We want the share of P replaced by As at which MnCoP (P-62m) has a lattice parameter a of 6.0115 Å. A deviation of up to 0.0200 Å is acceptable. The calculations use MACE-MPA-0 in MACE 0.3.16. Only the settings 0, 33.3, 66.7 and 100 % are available for the calculations.

At 33.3 %, the calculation gives 5.9090 Å.

The value falls short of the target. We do not yet know the direction of change, so a second run is made at 66.7 %. The result is 6.0198 Å.

The result agrees with the target 6.0115 Å within the tolerance. We stop after two runs.

For exactly 6.0115 Å, interpolation between the runs suggests about 64.2 %.